The question is which of 14 crystals of space group R3m reaches a band gap of 0.762 eV, within 0.100 eV. Candidates are calculated one after another using SCAN in VASP. Relaxation was done separately, with PBEsol, ahead of these calculations.

The table gives the mean atomic mass of each candidate, known in advance.

```
candidate,mean atomic mass (u)
Zr2Si3C5,32.68
V2NiIrSi2,68.16
TaVCN,64.48
GaInCdO4,51.56
Al4GaN5,24.77
Y2ScGaN4,43.56
Y2Sc2AlN5,36.47
Ti2Si3C5,24.00
Si3Ge3Sn2,67.45
NiCuRu2,81.09
Al2SbAs,62.66
HfTiPb2O6,73.68
Cr2Pt2SnSb,122.44
Si3GeC4,25.62
```

Earlier results for crystals of space group R3m show that those with a higher mean atomic mass mostly have a smaller band gap. This guides the choice.

The search begins with V2NiIrSi2, whose band gap is 0.000 eV. To raise the result, the next crystal has a lower mean atomic mass: GaInCdO4, at 51.56 u. Its calculation gives 1.096 eV. Linear estimate from the last two results: a mean atomic mass of about 56.62 u. Next is Al2SbAs (62.66 u), the closest left, with 0.792 eV. Close enough to 0.762 eV, so this crystal is the one looked for.